## Screening films that contain gallium by surface energy

Among 12 films that contain gallium, the aim is one with a surface energy of 0.65 J/m², within 0.02 J/m². Candidates are calculated one after another with PET-OMat-S+D3(BJ) in UPET 0.3.1.

For each candidate, the mean nearest-neighbour distance is known from previous calculations:

```
candidate           crystal structure    film  mean nearest-neighbour distance (Å)
AlGa2As2N(100)                  I-4m2   5.7 Å                               2.1985
GaAlP2(100)                     P-4m2  13.4 Å                               2.3436
GaIn5As6(010)                      Cm  13.0 Å                               2.5782
Ga3SbAsP(100)                    Imm2  10.1 Å                               2.4458
Al2Ga2InSb5(11-20)                R3m   6.6 Å                               2.6856
SrAlGaSe4(101)                 P4/nbm   7.2 Å                               2.4505
GaInAs2(11-20)                   P3m1   4.1 Å                               2.4768
Al2Ga2InP5(11-20)                 R3m   7.8 Å                               2.3586
GaInN2(100)                    Pmn2_1  10.2 Å                               1.9725
Ga6As5P(010)                       Cm   6.0 Å                               2.4220
Al2GaAs3(010)                    Imm2   6.0 Å                               2.4512
GaAlSb2(11-20)                    R3m  11.0 Å                               2.6560
```

For films that contain gallium, earlier results show a lower surface energy mostly in those with a larger mean nearest-neighbour distance. The search follows this.

1. First candidate: Ga6As5P(010), giving 0.84 J/m².
2. The value is too high, so a larger mean nearest-neighbour distance is needed. GaIn5As6(010), at 2.5782 Å, gives 0.66 J/m².

This is the crystal in question. The search is finished after two runs.